We search 11 crystals that contain selenium for a longitudinal speed of sound of 2.95 km/s. The tolerance is 0.07 km/s. Candidates are calculated one after the other with PET-OMAD-S in UPET. Earlier calculations provide the following values of mean nearest-neighbour distance.

| candidate | structure | mean nearest-neighbour distance (Å) |
|---|---|---|
| ZnCd3TeSe3 | P3m1 | 2.5871 |
| ZnHgSiSe2S2 | C2 | 2.2843 |
| SnPbTeSe | R3m | 3.0484 |
| NaLi7Se4 | P-43m | 2.5985 |
| KInSe2 | I4/mcm | 2.8220 |
| Zn3CdSe3S | R3m | 2.4068 |
| Zn4Se3O | P-43m | 2.1884 |
| Hg5Se4S | I-4m2 | 2.6240 |
| Li3BiSe4 | Cmmm | 2.7318 |
| LiIn3As2Se2 | P-4m2 | 2.5885 |
| Rb2SeBr6 | Fm-3m | 2.8218 |

Among crystals that contain selenium, those with a larger mean nearest-neighbour distance mostly have a lower longitudinal speed of sound, according to earlier results. The search uses this trend.

For Zn4Se3O, the first candidate, the longitudinal speed of sound is 4.64 km/s.

Since the value is too high, we try Li3BiSe4. Its mean nearest-neighbour distance of 2.7318 Å is larger. The result is 3.75 km/s.

Too high, so a crystal with a larger mean nearest-neighbour distance is tried: SnPbTeSe, at 3.0484 Å, which gives 3.02 km/s.

This is the crystal sought. In total, three runs were made.